We search among 10 films with (11-20) faces for one with an ionisation energy of 5.546 eV within 0.050 eV, computing one candidate after the other with r2SCAN in VASP 6.6.1.

We start from the band gap of the candidates, which earlier calculations provide and the following table shows.

| candidate | crystal structure | film | band gap (eV) |
|---|---|---|---|
| BaAgAs(11-20) | P6_3/mmc | 6.8 Å | 0.185 |
| InAlSb2(11-20) | R3m | 6.7 Å | 0.364 |
| Al3Ga2Sb4P(11-20) | R3m | 8.5 Å | 1.030 |
| MgZn2Se3(11-20) | P3m1 | 6.1 Å | 2.705 |
| AlGeP(11-20) | P3m1 | 7.8 Å | 0.724 |
| Al3InBAs5(11-20) | R3m | 7.9 Å | 1.231 |
| PdAs2O6(11-20) | P-31m | 7.3 Å | 0.376 |
| AlGa2In2Sb5(11-20) | R3m | 6.8 Å | 0.346 |
| AlInAs2(11-20) | P3m1 | 8.3 Å | 1.806 |
| KSrCO3F(11-20) | P-6m2 | 7.8 Å | 4.213 |

Earlier results on films with (11-20) faces guide the search. In that group, crystals whose band gap is larger mostly have a higher ionisation energy.

We start with KSrCO3F(11-20), which gives 5.672 eV. The value lies above the target, so the next candidate has a smaller band gap: MgZn2Se3(11-20) at 2.705 eV, giving 6.023 eV. This result for MgZn2Se3(11-20) departs from the target despite its band gap, so the rule of thumb has limits. The search goes on. We need a smaller band gap and take AlInAs2(11-20), with 1.806 eV. It returns 5.532 eV. The result satisfies the target 5.546 eV, so the search ends here. It takes three runs.